**Finding the share of Ti replaced by Zr that gives TiN (rock salt) a target lattice parameter a**

This work finds, by LDA calculations with Quantum ESPRESSO, the share of Ti replaced by Zr for which the lattice parameter a of TiN (rock salt) equals 4.2375 Å to within 0.0200 Å. Within this study, simulations are restricted to 0, 25, 50, 75 and 100 %.

At 100 %, the initial calculation yields 4.5254 Å.

An initial calculation at the limit of the range gave a value above the target. Only settings in one direction are therefore left, and 75 % follows with 4.4568 Å.

Since the previous step did not go far enough, 25 % is tried and returns 4.2843 Å.

Following a straight line through the latest pair of runs points to roughly 11 %. The calculation at 0 % returns 4.1745 Å.

The search ends without a match. Results for 0 % and 25 %, which are adjacent settings, bracket the target of 4.2375 Å, but both fall outside the tolerance. Of the two, 25 % comes closest at 4.2843 Å. Linear interpolation places the target near 14 %.